Finding the biaxial strain in the (0001) plane that gives ZnSiN2 (P3m1) a target band gap

The goal is a band gap of 1.68 eV, within 0.01 eV, for ZnSiN2 (P3m1), and the setting we vary is the biaxial strain in the (0001) plane. All runs use GLLB-SC in GPAW. The geometries were taken from an earlier relaxation with PBE. The settings open to us are -1.2, 0, +1.2 and +2.4 %, and no runs are possible in between.

A first run at 0 % comes out at 1.76 eV. The value is too high, and one run cannot show which direction helps, so we add a run at -1.2 %, giving 1.82 eV. The linear estimate from the last two runs is about +1.6 %. The closest setting we can use is +1.2 %, which yields 1.68 eV. That is close enough to the target of 1.68 eV, and no further runs are needed.